Which of 8 crystals of space group R3m that contain sulfur has a band gap of 1.5 eV, within a tolerance of 0.1 eV? To answer this, the band gap of individual candidates is calculated in turn with PBE+D3 in CP2K 2026.2. Structural relaxation had been carried out beforehand with PBEsol, and the resulting structures were used without further change. The table below gives the mean atomic mass of the candidates, known before the search begins.

| candidate | mean atomic mass (u) |
|---|---|
| MgZn4S5 | 44.61 |
| Mg2Zn2CdS5 | 45.21 |
| Na2Li2SO | 17.99 |
| ZnHgSeS | 94.25 |
| Cd5SeS4 | 76.93 |
| ZnS | 48.72 |
| Zn2SeS | 60.45 |
| Zn3Cd2Te2S3 | 77.23 |

The choice of candidates draws on earlier results for crystals of space group R3m that contain sulfur, which indicate that a higher mean atomic mass mostly goes together with a smaller band gap.

1. For Mg2Zn2CdS5, the first crystal considered, the band gap comes out as 1.8 eV.
2. To lower the result, a candidate with a higher mean atomic mass is selected, namely ZnS (48.72 u). It yields 2.2 eV.
3. The result for ZnS moved away from the target, contrary to the rule of thumb, which shows that the mean atomic mass is not the only factor. To lower the result, a candidate with a higher mean atomic mass is selected, namely Zn2SeS (60.45 u). It yields 1.5 eV.

As this value is within the tolerance of the target, the search is concluded, and this crystal is the one sought.